# A chosen minimum direct gap for Hf3SnO8 (Amm2), reached by varying the biaxial strain in the (001) plane

The aim is to find the biaxial strain in the (001) plane at which Hf3SnO8 (Amm2) has a minimum direct gap of 2.957 eV, to within 0.040 eV. The runs use LDA in VASP. The choice is limited to 0, +1.2, +2.4 and +3.6 %. Settings in between can't be run.

We start at +3.6 % and get 2.286 eV.
We started at the end of the range, and the result came out too low. That leaves settings on one side only. Next is +1.2 %, which gives 2.940 eV.
That is within the tolerance, so the search stops here.